**Biaxial strain in the (0001) plane required for a target minimum direct gap in MoS2 (R3m)**

The question considered is which biaxial strain in the (0001) plane brings the minimum direct gap of MoS2 (R3m) to 1.94 eV, with a tolerance of 0.02 eV. It is answered by LDA calculations in SIESTA. The search is restricted to the computed settings, namely -1.5, -0.75, 0, +0.75 and +1.5 %.

At 0 %, the initial calculation yields 1.85 eV. The value is too low, and a single point does not indicate the direction of change. A second run at +0.75 % gives 1.75 eV. A linear estimate from the last two results places the target near -0.67 %. The closest setting, -0.75 %, gives 1.94 eV. This is within the tolerance, and the search ends here.